Using PW91 in FLEUR, we calculate the minimum direct gap of 11 crystals that contain selenium one at a time until one lies within 0.040 eV of 1.431 eV. The crystal structures were relaxed with PBE before these calculations. The mean atomic mass needs no new calculation. Its values for all candidates are:

```
candidate   structure  mean atomic mass (u)
Mg6ZnSnSe8       C2/m                    60
ZnHg2Se3           C2                   117
Pb2TeSe          R-3m                   155
ZnSe2            Pa-3                    74
MgCd2SeS2        P3m1                    65
Pb2SeS           Pmm2                   131
PbSe        rock salt                   143
Pb5Se3S2         R-3m                   134
CdSe2            Pa-3                    90
Zn2SeS            R3m                    60
CdSnSeS          Pmm2                    86
```

The search is guided by earlier results for crystals that contain selenium: where the mean atomic mass is higher, the minimum direct gap is mostly smaller.

For Pb5Se3S2, the first candidate, the calculation gives 0.443 eV.

We need a higher value and therefore a lower mean atomic mass. The next candidate, Mg6ZnSnSe8 (60 u), yields 1.440 eV.

This is the crystal the search was looking for.